Which of 8 crystals of four elements has an effective hole mass of 1.1 mₑ, within 0.1 mₑ? Calculations with PBE in VASP answer this, one candidate at a time.

For each of the candidates, the band gap has been determined in previous calculations. The values are as follows.

```
candidate     structure  band gap (eV)
SiGeSn2O8          Immm            1.1
LiNb2HO6             R3            3.1
YSc4GaN6           P2/c            0.5
LuAlCdC2          P-4m2            0.6
AlAgSi2N4           I-4            1.7
Al2Ga2Sb3As          C2            0.3
BaHgPbSe3           P-6            0.9
Al3Ga3Sb2As4         Cm            0.4
```

The candidates are chosen with a rule drawn from earlier results for crystals of four elements, in which those with a larger band gap have mostly shown a larger effective hole mass.

1. We begin with LiNb2HO6, for which the calculation gives 1.8 mₑ.
2. The value is above the target, and the next candidate is therefore AlAgSi2N4, whose band gap of 1.7 eV is smaller. Its result is 1.1 mₑ.

That agrees with 1.1 mₑ within the tolerance, so this crystal is the one we were looking for.